Which of 10 crystals of space group P2_1/c that contain sulfur has a band gap of 1.86 eV, to within 0.08 eV, is determined by calculating one candidate after another with rev-vdW-DF2 in Quantum ESPRESSO 7.5. Known values of the mean atomic mass are collected for every candidate in the table below.

```
candidate  mean atomic mass (u)
GeSeS                        61
ZnC2S4                       31
Ge2SeS                       64
P2S3                         32
PdSeS                        72
PdPtS4                       72
GeS2                         46
As2S3                        49
SiSn2S4                      56
SiS2                         31
```

Candidates were chosen with reference to earlier results for crystals of space group P2_1/c that contain sulfur, which show that a higher mean atomic mass mostly goes with a smaller band gap.

For PdSeS, the first candidate, the band gap is calculated to be 0.00 eV. With the result below the target, P2S3 is selected next for its lower mean atomic mass of 32 u. This yields 2.00 eV. Since the value is too high, the search moves to a higher mean atomic mass. For As2S3, with 49 u, 1.58 eV is obtained. This result is too low, so a crystal with a lower mean atomic mass is taken next: GeS2, with a mean atomic mass of 46 u. It gives 1.94 eV. This crystal is thus the one sought, and no further candidates were calculated. In total, four runs were made.